### Searching among crystals of two elements for a given minimum direct gap

Here we search 11 crystals of two elements for a minimum direct gap of 2.002 eV, allowing 0.200 eV either way. Every calculation is a revPBE run in GPAW 26.7.0, made for one candidate before moving on. All geometries were taken from earlier relaxations with PBE. The mean atomic mass of each candidate is already known and is given in the table below.

| candidate | structure | mean atomic mass (u) |
|---|---|---|
| Sc2O3 | P-3m1 | 27.6 |
| Cs2O | R-3m | 93.9 |
| Y2O3 | P-3m1 | 45.2 |
| ZnS | P6_3mc | 48.7 |
| WO3 | P4/nmm | 58.0 |
| TiO2 | I4_1/amd | 26.6 |
| RuSi | P2_13 | 64.6 |
| SiC | wurtzite | 20.0 |
| SiO2 | C222_1 | 20.0 |
| Rh2O3 | R-3c | 50.8 |
| GeC | wurtzite | 42.3 |

For crystals of two elements, earlier results indicate that the minimum direct gap is mostly smaller where the mean atomic mass is higher. We let this steer the search.

The first candidate is RuSi, whose minimum direct gap comes out at 0.315 eV. That is too low, so we turn to a crystal with a lower mean atomic mass: GeC, whose mean atomic mass is 42.3 u. It gives 2.839 eV. Drawing a straight line through the two most recent results, we expect the target near a mean atomic mass of 49.7 u. The closest remaining candidate is ZnS, at 48.7 u, which yields 2.132 eV. This is the crystal that meets the target of 2.002 eV, and we stop after three runs.